Finding the shear strain between [0001] and [1-100] that gives SiS2 (CdI2 type) a chosen band gap

The question is which shear strain between [0001] and [1-100] brings the band gap of SiS2 (CdI2 type) to 1.675 eV, within 0.005 eV. Calculations with r2SCAN+D3(BJ) in VASP answer it. The available settings are 0, +2.25, +4.5 and +6.75 %. No others can be run.

First setting: 0 %. Result: 1.731 eV. The first setting lay at the edge of the range. The resulting value was too high. The search could only continue in one direction. It continued with +2.25 %. The value there is 1.705 eV.

Fitting a straight line to the last two points puts the target at about +4.8 %. The run at +4.5 %, the nearest option, gives 1.675 eV. This matches the target within the tolerance. The search ends here.

All runs appear below in the order in which they were made.

```json
[
  {"strain (%)": 0, "band gap (eV)": 1.731},
  {"strain (%)": 2.25, "band gap (eV)": 1.705},
  {"strain (%)": 4.5, "band gap (eV)": 1.675}
]
```